The task is to find, among 11 crystals of space group C2/m, one whose minimum direct gap is 2.47 eV to within 0.09 eV. Each candidate is calculated in turn with PBE in VASP. From earlier calculations we already know the volume per atom of every candidate. These values are collected in the following table.

```
candidate  volume per atom (Å³)
Sr2ZrHfO6                  14.1
Ag2CO3                     14.0
In4GeO8                    14.1
Sr2TiSnO6                  13.0
Zr3Hf2S10                  19.9
Sn3Pb4Te7                  34.3
ZnPtSe2                    21.6
Y4AsClO4                   18.3
LaNbPb2O6                  15.9
Hf3TiO8                    12.2
Sr2NiTeO6                  15.4
```

For crystals of space group C2/m, earlier results give a useful rule: the volume per atom and the minimum direct gap mostly move in opposite directions, so a larger volume per atom points to a smaller minimum direct gap. We let this guide the search.

The search starts at Sr2NiTeO6, and the minimum direct gap we obtain is 0.89 eV. Since we are below the target, we move to a smaller volume per atom. The candidate is Hf3TiO8 (12.2 Å³), and it gives 2.46 eV. So this crystal fits the target within the tolerance, and we stop here.